# Finding the biaxial strain in the (001) plane that sets the minimum direct gap of ScInCu2O4 (C2/m)

This search determines the biaxial strain in the (001) plane that brings the minimum direct gap of ScInCu2O4 (C2/m) to 1.66 eV (tolerance 0.01 eV). Each run is an r2SCAN+D3(BJ) calculation in the unnamed plane-wave code. Lattice parameters and atomic positions were fixed at the values from a PBEsol relaxation. Runs are available only at -2.25, -1.5, -0.75 and 0 %.

A first calculation at 0 % yields 1.60 eV. The starting run, at the edge of the range, returned a value below the target. This leaves settings on a single side. The run with -0.75 % follows and yields 1.66 eV. The value falls inside the tolerance, and the search ends here.